The aim is to determine the biaxial strain in the (110) plane at which the density of Pt2Si (I4/mmm) reaches 14.16 g/cm³ to within 0.03 g/cm³. The question is addressed through calculations with PBE in the unnamed code. Runs were possible at 0, +0.8, +1.6 and +2.4 % only, and the discussion below is confined to these settings.

Beginning at 0 %, the first run returns 14.65 g/cm³. At +0.8 %, the calculation gives 14.48 g/cm³. This setting was selected because the preceding value was too high and because stretching a crystal usually lowers its density. Linear estimation from the two latest runs suggests a setting of about +2.31 %. The nearest available choice, +2.4 %, is calculated next and yields 14.15 g/cm³. The result agrees with the target of 14.16 g/cm³ to within the tolerance, so no further runs are required.

The table that follows records each run in turn, from the first to the last.

| strain (%) | density (g/cm³) |
|---|---|
| 0 | 14.65 |
| 0.8 | 14.48 |
| 2.4 | 14.15 |